At which pressure does the mean nearest-neighbour distance of SrScCu10 (P6/mmm) come to 2.556 Å, within 0.006 Å? Calculations with PBE in VASP are used to answer this. No runs can be made at settings other than 0, 4, 8 and 16 GPa.

The initial run is at 0 GPa. It gives 2.569 Å. So far the result is too high. It is known that pressure usually brings the atoms closer together. This points to 4 GPa as the next setting, and it gives 2.540 Å. The results for 0 GPa and 4 GPa enclose 2.556 Å, yet both fall outside the tolerance, and these two settings are neighbours. The best available result is therefore 2.569 Å, from 0 GPa. On a straight line between the two, the target is reached at about 1.8 GPa.